This example asks at which strain along [100] under uniaxial stress the volume per atom of AlAgTe2 (Pm) equals 28.71 Å³, to within 0.03 Å³. We answer it by calculations in UPET with PET-OMat-S. Calculations are available only at the following settings: -1.5, 0, +1.5 and +3 %.

We start at 0 % and obtain 28.47 Å³.

The value so far is too low. Since stretching a crystal usually gives it more volume, the next setting should lie on the side this indicates, so we try +1.5 %. It gives 28.62 Å³.

If we draw a straight line through the last two results, it meets the target near +2.4 %. We run at +3 %, the closest setting available, and obtain 28.77 Å³.

The search ends without a matching setting. Between +1.5 % and +3 %, which lie next to each other, the result passes through 28.71 Å³, but neither of them comes within the tolerance. Of the two, +3 % is closer, with 28.77 Å³. Interpolating linearly, the target would be reached at about +2.4 %.